LaP (rock salt): maximum zone-centre phonon frequency without LO shift as controlled by pressure

The question addressed here is what pressure gives LaP (rock salt) a maximum zone-centre phonon frequency without LO shift of 197.3 cm⁻¹, to within 2.0 cm⁻¹. Each step is a calculation with PBEsol, carried out in VASP. The available settings are limited to 0, 2, 4, 6 and 8 GPa.

The search begins at 0 GPa, which yields 169.2 cm⁻¹. An undershoot at the very first run, which used the outermost setting, leaves a single direction open. Moving one step in that direction, to 2 GPa, gives 178.9 cm⁻¹. Drawing a straight line through the last two results puts the target near 5.8 GPa. At 6 GPa, the nearest setting available, the value is 196.8 cm⁻¹. The value is accepted, being within the tolerance, and the search ends.

Each run mentioned above appears in the table that follows, listed in the order in which it was carried out.

```
pressure (GPa)  max. phonon at Γ, no LO shift (cm⁻¹)
0                                              169.2
2                                              178.9
6                                              196.8
```